At what strain along [010] under uniaxial stress does FeCoNiPt (Pmmm) reach a volume per atom of 12.333 Å³, to within 0.006 Å³? To find out, we run PET-OMat-S calculations in UPET at several settings. Calculations are possible at -2, -1, 0, +1 and +2 %, and at no other settings.

Our first setting is 0 %, which gives 12.392 Å³.

The result so far is too high. Since stretching a crystal usually gives it more volume, the next run moves to −2 %, which gives 12.336 Å³.

That is close enough to 12.333 Å³, and the search ends after two runs.